### Which biaxial strain in the (0001) plane brings the density of ZnCdTe2 (R3m) to its target value

For ZnCdTe2 (R3m) we set out to find the biaxial strain in the (0001) plane at which its density reaches 5.836 g/cm³, within 0.020 g/cm³, by calculation with PBEsol in VASP. The calculations could only be carried out at -3, -2, -1 and 0 %, so the answer has to be read from these settings.

The search opened with a run at 0 %, which gave 5.796 g/cm³.

Since stretching a crystal usually lowers its density, and the value found so far was too low, the search shifted to -1 %, where the result was 5.872 g/cm³. The search ended without a setting that meets the tolerance. The target of 5.836 g/cm³ lies between the results for the neighbouring settings -1 % and 0 %, but neither comes close enough, and the nearer of the two is -1 % with 5.872 g/cm³. A straight line between the two results reaches the target at about -0.5 %.